**Pressure as a handle on the density of GaIn3Pt2 (P-4m2)**

Which pressure gives GaIn3Pt2 (P-4m2) a density of 10.48 g/cm³, within 0.02 g/cm³? Calculations with revPBE in SIESTA will tell us. Here the choice is fixed in advance: a run is possible at 0, 1.5, 3 and 4.5 GPa and at no other setting.

Starting with 0 GPa, the result is 9.99 g/cm³. With the value too low, and given that pressure raises the density, the next setting to try is 3 GPa. It gives 10.33 g/cm³.

Put a straight line through the last two results and it crosses the target around 4.3 GPa. The closest setting on offer is 4.5 GPa, which gives 10.48 g/cm³. Here the result is inside the tolerance, and the search is done after three runs.